# Finding the biaxial strain in the (001) plane that gives BaSrRhO4 (I4mm) a target strain normal to the plane

The task is to find the biaxial strain in the (001) plane at which the strain normal to the plane of BaSrRhO4 (I4mm) reaches −0.730 %, within 0.200 %. Each run is a PET-OMat-S calculation in UPET. The set of permitted settings is limited to -2.4, -1.2, +1.2 and +2.4 %.

Starting at +2.4 %, the run returns −1.678 %. The current value is too low. Since a crystal that is stretched in a plane usually gets thinner across it, the next run uses −1.2 %, which gives 0.847 %. The linear estimate from the last two runs is about +1.0 %. The run at +1.2 %, the closest available setting, gives −0.859 %. This is within the tolerance of the target, and the search ends after three runs.